Using SIESTA with PBE, candidates among 13 crystals that contain strontium are calculated one by one until one has a Young's modulus of 28 GPa, within 6 GPa.

Known volume per atom values for the candidates, from earlier calculations:

```
candidate	volume per atom (Å³)
Sr6BiSbN2 (Fm-3m)	28.61
SrZnO2 (P4/mmm)	14.38
SrCa4La3 (Im-3m)	40.27
SrCdPCl (Pmm2)	26.50
SrLi4Se2Br2 (P4/mmm)	26.37
SrLi4Te2Br2 (P4/mmm)	30.43
SrCa3 (Cu3Au type)	43.05
SrLi4S2Br2 (P4/mmm)	24.16
SrCuO2 (P4/mmm)	13.73
SrHfO3 (cubic perovskite)	14.25
SrCa2La (P4/mmm)	41.68
SrSe (rock salt)	31.47
SrO (rock salt)	17.45
```

Guide for the choice: in earlier results for crystals that contain strontium, a larger volume per atom mostly comes with a lower Young's modulus. For SrHfO3, taken first, the Young's modulus is 258 GPa. Since the value is too high, a crystal with a larger volume per atom is chosen next. This is SrCa3, with 43.05 Å³, and it gives 17 GPa. By a straight-line estimate the target lies at a volume per atom of about 41.74 Å³. Next is SrCa2La (41.68 Å³), the closest left: 31 GPa. That matches. Search done after three runs.